The lattice parameter a of crystals of space group R3c that contain oxygen: locating a crystal with a wanted value

The question is which of 12 crystals of space group R3c that contain oxygen has a lattice parameter a of 5.07 Å, within 0.03 Å. It is answered by calculating the lattice parameter a of the candidates one by one, with SevenNet-l3i5+D3(BJ) in SevenNet. Before the search is started, the mean atomic mass is known for every candidate, as shown below.

```
candidate  mean atomic mass (u)
MgSiO3                       20
GaBiO3                       65
LaBiO3                       79
AlInO3                       38
ScAlO3                       24
ZrZnO3                       41
LiNbO3                       30
NaNbO3                       33
AlGaO3                       29
ZnGeO3                       37
LiTaO3                       47
AlBiO3                       57
```

The choice of candidates can be guided by earlier results for crystals of space group R3c that contain oxygen. In those, the lattice parameter a was mostly larger when the mean atomic mass was higher.

To begin with, the lattice parameter a of LiNbO3 is calculated. It is 5.16 Å. The result lies above the target. For this reason ScAlO3 is taken next, as its mean atomic mass is lower (24 u). A value of 5.08 Å is obtained. The crystal that was sought has thus been found.